The question is at which biaxial strain in the (001) plane the minimum direct gap of PbTiO3 (P4mm) reaches 4.3 eV, within 0.1 eV. It is answered by calculations with r2SCAN0 in VASP 6.6.1. The geometries on which these values rest were obtained by relaxation with PBEsol. At settings other than 0, +1, +2 and +3 %, no runs could be done.

Starting at 0 %, one obtains 4.5 eV.

Since the search began at an end of the range and the result there is too high, only one side of the range is left to examine. The calculation at +1 % gives 4.3 eV. Since this value satisfies the tolerance, the search terminates after two runs.